**Screening of crystals that contain boron for a target minimum direct gap**

Among 8 crystals that contain boron, we seek a crystal whose minimum direct gap equals 3.339 eV to within 0.200 eV. Candidates are calculated one after the other with WC, using PySCF. The geometries on which these values rest were obtained by relaxation with PBE. For all candidates the mean atomic mass is available in advance. It is listed below.

```json
[
  {"candidate": "AlBP2", "structure": "P-4m2", "mean atomic mass (u)": 24.9},
  {"candidate": "GaBP2", "structure": "P-4m2", "mean atomic mass (u)": 35.6},
  {"candidate": "AlBN2", "structure": "P3m1", "mean atomic mass (u)": 16.5},
  {"candidate": "BP", "structure": "zinc blende", "mean atomic mass (u)": 20.9},
  {"candidate": "BN", "structure": "zinc blende", "mean atomic mass (u)": 12.4},
  {"candidate": "Al6GaBAs8", "structure": "P-42m", "mean atomic mass (u)": 52.6},
  {"candidate": "Al6GaBN8", "structure": "P-42m", "mean atomic mass (u)": 22.2},
  {"candidate": "Al6GaBP8", "structure": "P-42m", "mean atomic mass (u)": 30.6}
]
```

Among crystals that contain boron, a higher mean atomic mass has mostly gone with a smaller minimum direct gap in earlier results, and the choice is made accordingly.

For AlBN2, the first candidate, the calculation gives 4.690 eV. The result exceeds the target. The next candidate is therefore Al6GaBN8, whose mean atomic mass is higher at 22.2 u. Its result is 3.177 eV. The crystal sought has thereby been found, after two runs in total.